Minimum optical phonon frequency across crystals that contain arsenic: a screening study

This search covers 15 crystals that contain arsenic, and the aim is a minimum optical phonon frequency of 19.0 cm⁻¹ within 4.0 cm⁻¹. Candidates are calculated one by one with PET-OMat-S+D3(BJ) in UPET.

Each candidate's mean nearest-neighbour distance, known from earlier calculations, appears in the following table.

```
candidate          mean nearest-neighbour distance (Å)
Al4Sb3As (R3m)                                  2.5837
Ga7Sb3As4 (R3m)                                 2.5079
Ga4As3P (R3m)                                   2.4192
AlBAsN (Amm2)                                   1.6711
In4As3P (P-43m)                                 2.6008
AlInAs2 (P-4m2)                                 2.5121
Al2InAsP2 (I-4m2)                               2.4167
AlGa4As4P (Cm)                                  2.4181
BAs (wurtzite)                                  2.0646
In7Sb3As3P (P1)                                 2.6588
Al3In3As2P4 (Cm)                                2.4205
CdPbAs2 (I-42d)                                 2.6677
AlB5As3N3 (C2)                                  1.6371
AlInAs2 (R3m)                                   2.4993
Ga2In2Sb3As (Cm)                                2.6088
```

The choice draws on earlier results for crystals that contain arsenic: those with a larger mean nearest-neighbour distance mostly show a lower minimum optical phonon frequency.

Starting with Ga4As3P, the calculation gives 46.3 cm⁻¹. The value lies above the target, so the search turns to a larger mean nearest-neighbour distance and takes Ga2In2Sb3As, at 2.6088 Å. This gives 32.3 cm⁻¹. Since the result is above the target, the next candidate has a larger mean nearest-neighbour distance. The choice is CdPbAs2 (2.6677 Å), which gives 18.8 cm⁻¹. That value lies close enough to 19.0 cm⁻¹, and this crystal ends the search after three runs.